**Tuning the uniaxial stress of BaFe2S3 (Cmcm) through the strain along [100] under uniaxial stress**

Using PET-MAD-S 1.6 in UPET, we search for the strain along [100] under uniaxial stress that gives BaFe2S3 (Cmcm) a uniaxial stress of 1.0 GPa, within 0.1 GPa. At settings other than -1.5, -0.75, +0.75 and +1.5 %, no runs could be done.

Starting at −0.75 % gives a value of −0.5 GPa.

Up to this point the value was too low. It is known that more stretching needs more tensile stress, so the search moved to +1.5 % and obtained 1.0 GPa.

The difference from the target is within the tolerance, and the search was complete after two runs.